Density of states near the Fermi level screening of crystals that contain yttrium against a target value

This section searches 13 crystals that contain yttrium for one with a density of states near the Fermi level of 0.69 states/eV per atom within 0.03 states/eV per atom. Each candidate's density of states near the Fermi level is calculated in turn with SCAN, using VASP. The geometries used here are not relaxed with the same method as the properties. They come from an earlier relaxation with PBE. The table below lists the known mean atomic mass of each candidate.

| candidate | mean atomic mass (u) |
|---|---|
| YTaS2 (R-3m) | 83.49 |
| Y3TiN4 (Pm-3m) | 46.33 |
| YNi2P2C (I4/mmm) | 46.71 |
| YTlGe (Cmcm) | 121.97 |
| YScTi2O6 (P3m1) | 32.56 |
| YHf2Ta (Pmm2) | 156.71 |
| YInSb2N4 (Pmm2) | 62.91 |
| Y4MgScOs2 (R-3m) | 100.67 |
| YAlGe (Cmcm) | 62.84 |
| YTe (NiAs type) | 108.25 |
| YGa2Ni2C (I4/mmm) | 59.62 |
| BaYAs (I4/mmm) | 100.39 |
| YHfCoNi (Pmc2_1) | 96.26 |

The choice is guided by earlier results for crystals that contain yttrium, in which a higher mean atomic mass usually accompanies a higher density of states near the Fermi level.

The search starts with Y3TiN4, which gives 0.21 states/eV per atom.

The result lies below the target. The next choice, YTe, has a higher mean atomic mass of 108.25 u and gives 0.67 states/eV per atom.

With this the search is complete after two runs: this is the crystal required.